At what pressure does the volume per atom of SiGeO4 (Fmmm) come to 17.84 Å³, within 0.10 Å³? This is settled by calculations with CP2K using PBE. In practice this question can only be addressed at 0, 3, 6 and 12 GPa, since these are the only settings at which runs are possible.

The first run, at 0 GPa, gives 19.76 Å³. The result so far was too high, and since pressure lowers the volume per atom, the next run used 6 GPa, which gave 18.72 Å³. A linear estimate based on the two latest runs gives roughly 11.1 GPa, and the calculation at the closest available setting, 12 GPa, returns 17.84 Å³. Since this meets the target of 17.84 Å³ within the tolerance, the search ended here, having required three runs in all.